Calculations with PBEsol in VASP are used to determine the thickness of a film with (10-10) faces at which PdTe2 (CdI2 type) attains a surface energy of 0.357 J/m², to within 0.010 J/m². The search is confined to the settings 3.5, 7, 10.5 and 14 Å, since these are the only ones at which a run can be made.

We begin at 10.5 Å, where the calculation gives 0.536 J/m². The value is above the target, and a single run leaves open which way to go. A further run is therefore made at 3.5 Å, with the result 0.364 J/m². The result falls within the tolerance of the target, and the search is complete after two runs.